Biaxial strain in the (0001) plane needed for a given volume per atom in BiSbTe2Se (R3m)

At which biaxial strain in the (0001) plane does the volume per atom of BiSbTe2Se (R3m) reach 31.308 Å³, within 0.030 Å³? Calculations with PBE+D3(BJ) in CP2K answer this. Runs are possible only at -0.75, 0, +0.75 and +1.5 %.

The first run, at -0.75 %, gives 30.922 Å³. The current value is too low. The next setting follows from physics, because stretching a crystal usually gives it more volume. We choose 0 %. It yields 31.125 Å³. A straight line through the two latest points suggests +0.68 %. Running at +0.75 %, as close as the settings allow, gives 31.329 Å³. This result meets the target. The search stops after three runs.